The task is to find which of 11 crystals that contain tantalum has a maximum zone-centre phonon frequency without LO shift of 204.0 cm⁻¹, within 10.0 cm⁻¹. The maximum zone-centre phonon frequency without LO shift is calculated one candidate at a time with MACE-MPA-0 in MACE.

Earlier calculations give the volume per atom for every candidate, listed here:

| candidate | structure | volume per atom (Å³) |
|---|---|---|
| Ta2Co3Si4 | P-3m1 | 14.42 |
| TaNb3P4 | C2/m | 16.32 |
| ZrTaNb5N7 | Cm | 11.30 |
| Ti2TaAl3Co6 | Pmm2 | 12.77 |
| TiTa3VC5 | I4mm | 10.62 |
| HfTa2NbC4 | R3m | 11.51 |
| TaAl8CuRh2 | Cmmm | 17.76 |
| Ta2WCN2 | Amm2 | 10.69 |
| TaW6N7 | R-3 | 10.56 |
| Ta2V3CN4 | P3m1 | 9.82 |
| TaMo | Cmmm | 16.81 |

For crystals that contain tantalum, earlier results suggest a trend: the volume per atom and the maximum zone-centre phonon frequency without LO shift tend to move in opposite directions, so those with a larger volume per atom mostly have a lower maximum zone-centre phonon frequency without LO shift. This guides which one to pick. Starting with Ta2V3CN4, the calculated maximum zone-centre phonon frequency without LO shift is 492.9 cm⁻¹. The value is too high. Going to a larger volume per atom leads to Ta2Co3Si4 at 14.42 Å³, which gives 341.1 cm⁻¹. This is more than the target, which points toward a larger volume per atom. TaMo, with 16.81 Å³, gives 208.3 cm⁻¹. This is close enough to the target of 204.0 cm⁻¹, so the search ends here, after three runs.